Searching crystals that contain indium for a chosen maximum zone-centre phonon frequency without LO shift

We looked among 12 crystals that contain indium for one whose maximum zone-centre phonon frequency without LO shift came to 335.74 cm⁻¹, within 20.00 cm⁻¹, calculating one candidate after another with SevenNet-l3i5 in SevenNet.

Previous calculations supplied the starting point, namely the bulk modulus of each candidate, listed here.

| candidate | structure | bulk modulus (GPa) |
|---|---|---|
| Al2In2Sb3As | Pmm2 | 44.7 |
| Zr3InN4 | Pm-3m | 240.3 |
| Li2LuInO4 | I-4m2 | 93.7 |
| GaInBi2 | P4_2/nmc | 27.7 |
| In3Te2S | P-3m1 | 43.4 |
| InCu2N | R-3m | 98.5 |
| Al3GaIn4S12 | R3 | 79.0 |
| In2SbP | R3m | 43.1 |
| NaMn2InS4 | I-42m | 47.3 |
| AlGa2InO6 | P-3m1 | 185.1 |
| In3WMo2O12 | C2/m | 172.2 |
| In2Pd3PCl | R3m | 64.0 |

This rule held for crystals that contain indium in earlier results: those with a higher bulk modulus mostly had a higher maximum zone-centre phonon frequency without LO shift. It shaped the order of the search.

First came Zr3InN4, and its maximum zone-centre phonon frequency without LO shift turned out to be 412.24 cm⁻¹. Too high, and the search moved to a lower bulk modulus, choosing AlGa2InO6 (185.1 GPa), which gave 638.05 cm⁻¹. The result for AlGa2InO6 moved away from the target, against the rule of thumb, so the bulk modulus was not all that counted. The search went on. With the result too high, the next pick was Al3GaIn4S12, whose bulk modulus was lower at 79.0 GPa. It gave 345.82 cm⁻¹. That was close enough to 335.74 cm⁻¹, so this crystal was the one the search had been looking for. It took three runs.